### Finding the pressure at which SiGeO4 (Cmmm) reaches a target density

To find the pressure that gives SiGeO4 (Cmmm) a density of 5.23 g/cm³ (within 0.01 g/cm³), I ran a series of PBE calculations in VASP 6.6.1. Of all the settings one might want, only 0, 2, 4, 6 and 8 GPa can actually be computed.

The first run, at 0 GPa, gives 5.14 g/cm³. So far the result is too low, and because pressure raises the density, the search moves to 4 GPa. That run gives 5.23 g/cm³. That is within tolerance of the target, so the search stops here.